Goal for GaAlSb2 (Cm): find the share of Sb replaced by As that gives a longitudinal speed of sound of 5.23 km/s, to within 0.05 km/s. Runs are done in the unnamed plane-wave code at the PBE level. The available settings are 0, 25, 50, 75 and 100 %, and no others can be run.

The first setting tried is 25 %, which gives 4.44 km/s.

The value is below the target. To learn the direction, 0 % is tried next and gives 4.25 km/s.

Wrong direction. The next run goes to the other side, 50 %, and gives 4.61 km/s.

Not yet at the target, though the trend is right. At 100 % the result is 5.22 km/s.

Close enough to 5.23 km/s. Stopped after four runs.